**Searching among crystals that contain bromine for a given maximum zone-centre phonon frequency without LO shift**

Which of 12 crystals that contain bromine reaches a maximum zone-centre phonon frequency without LO shift of 105.28 cm⁻¹, within 20.00 cm⁻¹? To answer this, the maximum zone-centre phonon frequency without LO shift is calculated with PBEsol in VASP, one candidate after another. The table below gives the volume per atom of the candidates, taken from earlier calculations.

```
candidate             volume per atom (Å³)
Ni2AsBr (P-4m2)                       17.9
BaPbPBr (Pmm2)                        42.6
Ag2SnBr4Cl2 (I4/mmm)                  25.8
PbBrF (P4/nmm)                        21.6
RbBr (P6_3/mmc)                       49.8
K2PtBr6 (P4/mnc)                      29.6
NaSr2BrO6 (Fm-3m)                     12.4
Cs5Br2Cl3 (Cmmm)                      35.6
TlPbBrCl2 (Pmma)                      35.5
Na5Br2Cl3 (C2/m)                      23.5
NaLiBrCl (R3m)                        20.9
Ti2SnBrN3 (P4/mmm)                    12.9
```

Earlier results for crystals that contain bromine show that those with a larger volume per atom mostly have a lower maximum zone-centre phonon frequency without LO shift, and this trend guides the choice of candidates.

For the first candidate, PbBrF, the result is 262.77 cm⁻¹. Because the value exceeds the target, K2PtBr6 is tried next, since its volume per atom of 29.6 Å³ is larger. It returns 235.28 cm⁻¹. With the value too high, the next choice is Cs5Br2Cl3, which has a larger volume per atom of 35.6 Å³ and gives 135.19 cm⁻¹. Since this is too high, a crystal with a larger volume per atom is taken next: BaPbPBr, with a volume per atom of 42.6 Å³, which gives 263.05 cm⁻¹. This result for BaPbPBr departs from the expected trend and moves away from the target, a sign that other factors besides the volume per atom play a part. The search is therefore continued. With the value too high, the next choice is RbBr, which has a larger volume per atom of 49.8 Å³ and gives 94.33 cm⁻¹. This is accordingly the crystal that the search set out to find.